The aim here is a lattice parameter b of 4.37 Å for Zr2Ti2NbN5 (Immm), to within 0.01 Å, by adjusting the pressure. Each trial is a calculation with SevenNet-l3i5 in SevenNet 0.13.0. The calculations can only be carried out at a fixed set of settings, namely 0, 4, 8 and 16 GPa.

The first run, at 4 GPa, gives 4.43 Å. With the current result too high, physics offers a clear hint: pressure usually shortens the lattice parameters. Following that hint, the search moves to 8 GPa, which gives 4.41 Å. If the result changed in a straight line, the target would lie at about 16.0 GPa. The run at 16 GPa, the nearest available setting, gives 4.37 Å. That result lies within the tolerance, and the search ends here, after three runs.